### Searching point defects in crystals that contain antimony for a target defect formation energy

Below, 9 point defects in crystals that contain antimony are examined one at a time until one has a defect formation energy within 0.1 eV of 0.4 eV. Each defect formation energy is calculated with LDA in CP2K.

The outward shift of the neighbours of each candidate is known from earlier calculations and is listed below.

| candidate | crystal structure | defect | mean outward shift of neighbours (Å) |
|---|---|---|---|
| GeSb2Te4 | R3m | Te vacancy (next to 3 Sb), cell of 27 atoms | −0.10 |
| Al2Ga2Sb3As | Pm | Sb vacancy (site 3 of 3), cell of 31 atoms | −0.35 |
| Ga2SbAs | P-4m2 | Sb-on-As antisite, cell of 32 atoms | 0.12 |
| Ge4Sb2Te7 | R-3m | Te vacancy (site 2 of 4), cell of 51 atoms | −0.20 |
| Al2Ga3Sb4As | Imm2 | Ga-on-Al antisite (next to 2 As and 2 Sb), cell of 50 atoms | 0.00 |
| Sb2Te3 | R-3m | Te vacancy (6-fold site), cell of 34 atoms | −0.09 |
| TiSb2 | I4/mcm | Ti vacancy, cell of 23 atoms | 0.01 |
| BiSbTe2Se | Cm | Bi vacancy (next to 1 Se and 5 Te), cell of 29 atoms | −0.03 |
| Ge2SbAsTe5 | P3m1 | Sb-on-As antisite, cell of 36 atoms | 0.11 |

Among point defects in crystals that contain antimony, a larger outward shift of the neighbours has mostly gone with a lower defect formation energy in earlier results. We use this to pick the next candidate.

1. We start with the Te vacancy in Ge4Sb2Te7. Its defect formation energy is 1.5 eV.
2. The value is too high, which points to a larger outward shift of the neighbours. The next choice, the Bi vacancy in BiSbTe2Se at −0.03 Å, yields 1.7 eV.
3. Contrary to the rule of thumb, the Bi vacancy in BiSbTe2Se takes us further from the target. The outward shift of the neighbours clearly does not decide everything, and we carry on. Since the result exceeds the target, the next choice is the Sb-on-As antisite in Ga2SbAs, whose outward shift of the neighbours of 0.12 Å is larger. It yields 0.3 eV.

This crystal meets the target of 0.4 eV, and the search stops after three runs.